The runs below search 12 crystals of space group R-3 that contain oxygen for one with a minimum direct gap of 4.498 eV, within 0.100 eV. Candidates are taken in turn, and each is calculated with PBE in VASP.

The following table lists the candidates together with their formation energy, which earlier calculations had already provided.

```
candidate   formation energy (eV/atom)
YScB2O6                         -3.080
Ba2CdB6O12                      -2.507
ZnCdC2O6                        -1.407
Na2MgC2O6                       -1.914
NaSbO3                          -1.648
CaLa2SnO6                       -2.841
MgHgC2O6                        -1.522
MoGeH2O6                        -1.240
Sc3GaO6                         -3.077
La2HfPbO6                       -2.957
Li2NbAsO6                       -2.027
NbCu2SbO6                       -1.448
```

Earlier results for crystals of space group R-3 that contain oxygen show that those with a higher formation energy mostly have a smaller minimum direct gap, and this guided the choice of candidates. The search begins with La2HfPbO6, and the calculation gives 2.763 eV. To bring the value up, the search turns to YScB2O6, which has a lower formation energy of -3.080 eV/atom. Its result is 4.459 eV. This crystal is the one that was looked for, and the search stopped here.